The search covers 10 crystals of space group I4/mmm that contain nickel, looking for an elastic constant C13 of 169 GPa give or take 7 GPa. Each candidate is calculated in turn, with PBEsol in VASP 6.6.1.

Values of formation energy for the candidates come from earlier calculations and are given below.

| candidate | formation energy (eV/atom) |
|---|---|
| TaNi2Si2 | −0.58 |
| CaNi2Ge2 | −0.59 |
| LuNi2Si2 | −0.89 |
| Rb2NiO2 | −1.14 |
| InNi3 | −0.08 |
| Cs2NiO2 | −1.15 |
| K2NiO2 | −1.17 |
| VNi3 | −0.27 |
| NiCu2Ru | 0.29 |
| CaNi2As2 | −0.71 |

In earlier results for crystals of space group I4/mmm that contain nickel, the elastic constant C13 was mostly higher where the formation energy was higher. This rule, limited to crystals of space group I4/mmm that contain nickel, informs the selection.

1. For Cs2NiO2, the first candidate, the elastic constant C13 is 19 GPa.
2. That is too low, so next comes a crystal with a higher formation energy: InNi3, at −0.08 eV/atom. It gives 167 GPa.

The crystal matches the target of 169 GPa, so no further crystals need checking.